The question here is at which pressure the minimum optical phonon frequency of Fe3Pt (Cu3Au type) reaches 140.4 cm⁻¹, within 1.0 cm⁻¹, and we answer it with PBE calculations in VASP 6.6.1. Because runs can only be done at 0, 3, 6, 9 and 12 GPa, the question has to be settled at one of these settings.

The search begins at 6 GPa, where the value is 138.2 cm⁻¹.

This is too low, and a single run does not tell us which way to go, so a second run is made at 3 GPa. It gives 133.1 cm⁻¹.

That was the wrong direction. Going back to the other side, at 9 GPa, gives 143.3 cm⁻¹.

The target of 140.4 cm⁻¹ lies between the results for 6 GPa and 9 GPa, two neighbouring settings, and neither is close enough to count. The search therefore ends with 6 GPa as the closest setting, at 138.2 cm⁻¹. Linear interpolation between the two results suggests the target would be reached at about 7.3 GPa.